PBE calculations in SIESTA are used to find at which pressure the lattice parameter a of Ta5NbN6 (R3) equals 5.4266 Å, within 0.0060 Å. The accessible settings are limited to 0, 3, 6, 9 and 12 GPa, and no intermediate values can be run.

The search starts at 0 GPa, which gives 5.4689 Å.
Because pressure usually shortens the lattice parameters, a value that is too high indicates which side to search next. The choice is 6 GPa, giving 5.4098 Å.
Next, a linear estimate through the last two runs gives about 4.3 GPa, so the run is made at 3 GPa, the nearest available. It gives 5.4392 Å.
Since 3 GPa and 6 GPa are adjacent settings whose results enclose the target of 5.4266 Å, no further setting can be tried, and neither result is within the tolerance. The closest value is 5.4392 Å, from 3 GPa. By linear interpolation, the target would be reached at about 4.3 GPa.